The aim was to find the biaxial strain in the (001) plane at which the electronic permittivity of NbCu3S4 (P-43m) reached 6.863, within 0.020. This was determined by calculations with PBEsol in VASP. Runs were possible only at the following settings: -1.2, 0, +1.2 and +2.4 %.

A first calculation was carried out at 0 % and gave 6.714. The value was below the target. To establish the direction of change, a second run was made at +2.4 %, and it gave 6.446. The last two results, joined by a straight line, pointed to roughly -1.3 %. Since -1.2 % was the nearest available setting, the run was made there, giving 6.874. As this was within the tolerance, the search stopped at that point.